The task is to find the strain along [001] under uniaxial stress that brings the magnetocrystalline anisotropy per volume of MnCo (CsCl type) to 0.45 MJ/m³, within 0.04 MJ/m³, using LDA in GPAW. Before guessing, remember that the setting can only be 0, +1.5, +3 and +4.5 %, because those are the runs we are able to do.

At 0 %, the first calculation comes out at 0.00 MJ/m³. Because the first run used an extreme setting and undershot, every remaining candidate lies on the same side. Next up is +1.5 %, and it comes out at 0.24 MJ/m³. A linear estimate from the last two runs points to about +2.8 %. Taking the nearest available setting, +3 %, we get 0.46 MJ/m³. Close enough to 0.45 MJ/m³, and the search ends after three runs.